Using PBEsol in the unnamed plane-wave code, we searched for the biaxial strain in the (10-10) plane that brings the product of resistivity and mean free path of ScB2 (P6/mmm) to 9.74 ×10⁻¹⁶ Ω m², with a tolerance of 0.01 ×10⁻¹⁶ Ω m². The calculations could only be carried out at -1.6, -0.8, 0, +0.8 and +1.6 %, so the answer has to be read from these settings.

At +1.6 %, the first calculation returned 9.77 ×10⁻¹⁶ Ω m². Since the first result was too high and had come from a setting at the edge of the range, every remaining candidate lay on a single side of it. The search moved to 0 %, and this run gave 9.63 ×10⁻¹⁶ Ω m². The target therefore lies between the results at 0 % and +1.6 %, so we ran next at +0.8 %, which lies between them, and obtained 9.74 ×10⁻¹⁶ Ω m². That is close enough to the target of 9.74 ×10⁻¹⁶ Ω m², and no further runs were needed.